The search covers 14 crystals of space group Pmmm, of which one with a Fermi velocity of 3.028 ×10⁵ m/s, to within 0.100 ×10⁵ m/s, is required. Each candidate is calculated individually with r2SCAN in GPAW. Prior to these calculations, all structures were relaxed with PBEsol. The mean atomic mass of each candidate, already known, is listed in the following table.

| candidate | mean atomic mass (u) |
|---|---|
| ScZrGa2 | 68.9 |
| ScVAl2 | 37.5 |
| TiAl2W | 71.4 |
| TaNbW2 | 160.4 |
| Fe2NiPt | 91.4 |
| ZrNbSi2 | 60.1 |
| V2SiGe | 50.6 |
| Ti2AlGa | 48.1 |
| Ta2AlGa | 114.7 |
| TaW2Mo | 161.1 |
| TiTaAl2 | 70.7 |
| FeCoNiPt | 92.1 |
| V2GePb | 95.4 |
| Ti2HgSn | 103.8 |

Earlier results for crystals of space group Pmmm show that those with a higher mean atomic mass mostly have a higher Fermi velocity, and this guides the choice of candidates.

The first candidate is TiTaAl2, for which the Fermi velocity comes out as 4.648 ×10⁵ m/s. The result lies above the target. A candidate with a lower mean atomic mass is therefore selected, namely ScVAl2, at 37.5 u, and its calculation yields 3.003 ×10⁵ m/s. Accordingly, this is the crystal that was looked for, and no further candidates need be examined.